WP (Pnma): choice of biaxial strain in the (001) plane for a target density

For WP (Pnma), the biaxial strain in the (001) plane is varied until the density comes within 0.020 g/cm³ of 12.177 g/cm³. All runs use PET-OMAD-S in UPET. The settings that can be computed are 0, +0.75, +1.5 and +2.25 %.

The first calculation is done at 0 %. It gives 12.475 g/cm³. A value that is too high calls for a change of setting. It is known that stretching a crystal usually lowers its density. This points to +0.75 %. With +0.75 %, the value is 12.371 g/cm³. The last two points, joined by a straight line, meet the target at about +2.15 %. The closest setting on offer is +2.25 %. There the value is 12.166 g/cm³. The search ends here, after three runs. The result is within the tolerance.